The goal is a crystal with a density of 11.3 g/cm³, within 0.2 g/cm³, from among 9 crystals of space group Cmmm that contain bromine. Each candidate is computed separately using PBE in VASP. The mean atomic mass of each candidate is already known and is listed below.

<table>
<tr><th>candidate</th><th>mean atomic mass (u)</th></tr>
<tr><td>K4Br3</td><td>56.59</td></tr>
<tr><td>TlBr3</td><td>111.02</td></tr>
<tr><td>K4TeBr2</td><td>63.40</td></tr>
<tr><td>Hf4Br</td><td>158.77</td></tr>
<tr><td>Hf3Br2</td><td>139.06</td></tr>
<tr><td>Dy3Br</td><td>141.85</td></tr>
<tr><td>SbSeBr3</td><td>88.09</td></tr>
<tr><td>KBe2Br</td><td>34.26</td></tr>
<tr><td>CaZnBr4</td><td>70.85</td></tr>
</table>

The choice is guided by earlier results for crystals of space group Cmmm that contain bromine. In these, a higher mean atomic mass mostly accompanies a higher density.

Starting with KBe2Br, the result is 1.7 g/cm³. The result falls short of the target. The next candidate should have a higher mean atomic mass, and Hf4Br, at 158.77 u, is chosen. It yields 11.3 g/cm³. This crystal fulfils the condition. The search ends after two runs.